The question is which of 11 crystals that contain boron has a mean nearest-neighbour distance of 2.136 Å, within 0.030 Å. The mean nearest-neighbour distance is calculated one candidate at a time with SevenNet-0+D3(BJ) in SevenNet.

For every candidate, the mean atomic mass is known in advance. It is listed below.

```
candidate         mean atomic mass (u)
AgBF4 (Cmcm)                      32.4
InB5N6 (Amm2)                     21.1
GaBSb2 (P-4m2)                    81.0
LiBF4 (Cmcm)                      15.6
BN (zinc blende)                  12.4
AlB2N3 (P-6m2)                    15.1
MgB2F8 (P-3m1)                    18.0
Al3GaB2P6 (Pm)                    29.8
InB6N7 (Fmm2)                     19.8
B2SbAs (Pmm2)                     54.6
BAsO4 (I-4)                       25.0
```

Among crystals that contain boron, a higher mean atomic mass mostly goes with a larger mean nearest-neighbour distance. The search uses this rule to choose the next candidate. The search begins with GaBSb2, which gives a mean nearest-neighbour distance of 2.363 Å. The result exceeds the target. So we choose B2SbAs, whose mean atomic mass is lower at 54.6 u. Its result is 2.144 Å. The tolerance is met by this crystal. The search took two runs in total.